For TiSiO4 (F-43m), the band gap depends on pressure. The aim is a value of 4.22 eV, within 0.01 eV. The calculations are done with PBE in GPAW. The structures came from an earlier relaxation. That relaxation used PBEsol. The settings at which a calculation may be performed are restricted to 0, 1.5, 3 and 6 GPa.

The search begins at 0 GPa. There the value is 3.97 eV. An end setting was tried first, and the value was too low. The remaining settings all lie on one side of it. Next comes 3 GPa, which gives 4.10 eV.

Draw a straight line through the last two results. It meets the target near 5.8 GPa. The closest setting is 6 GPa, which gives 4.23 eV. The target is met within the tolerance. That ends the search after three runs.